Which strain along [001] under uniaxial stress brings NaMgAs (P4/nmm) to the target transverse strain?

This part looks for the strain along [001] under uniaxial stress that gives NaMgAs (P4/nmm) a transverse strain of 0.331 %, within 0.030 %. All runs use revPBE in SIESTA. Calculations are only available at the following settings: -1.5, -0.75, +0.75 and +1.5 %.

Our first run is at -0.75 % and gives 0.148 %. The value so far is too low. Since a crystal that is stretched in one direction usually shrinks across it, the next setting to try is -1.5 %, which gave 0.317 %. That is within the tolerance, so the search stops here.